The question is which of 11 crystals that contain tellurium has a minimum direct gap of 1.152 eV, to within 0.100 eV. Candidates are calculated one after the other with PBEsol in FLEUR. All calculations start from structures that had been relaxed with r2SCAN. The following table gives the known mean atomic mass of each candidate.

| candidate | structure | mean atomic mass (u) |
|---|---|---|
| Mg2AlAgTe4 | I-42m | 86.73 |
| Pb4TeSe3 | Cmmm | 149.16 |
| CdPbTe2 | P3m1 | 143.70 |
| Li2ZrTeO6 | R3 | 32.87 |
| MgTe | P4_2/mnm | 75.95 |
| MgZn2CdTe4 | Cm | 97.23 |
| GaIn3Te2Se2 | C2 | 103.42 |
| Li2HfTeO6 | R3 | 41.60 |
| Be5CdTe6 | P31m | 76.92 |
| MgTe | R3m | 75.95 |
| NaLiY2Te4 | Cm | 89.77 |

Earlier results for crystals that contain tellurium show that the mean atomic mass and the minimum direct gap mostly move in opposite directions. This trend guides the choice of candidates.

1. The calculation begins with Mg2AlAgTe4 and yields 1.631 eV.
2. The value exceeds the target, so the search moves to a higher mean atomic mass. The next candidate, MgZn2CdTe4, has 97.23 u. It yields 1.130 eV.

This crystal meets the target of 1.152 eV within the tolerance. Two runs were needed in total.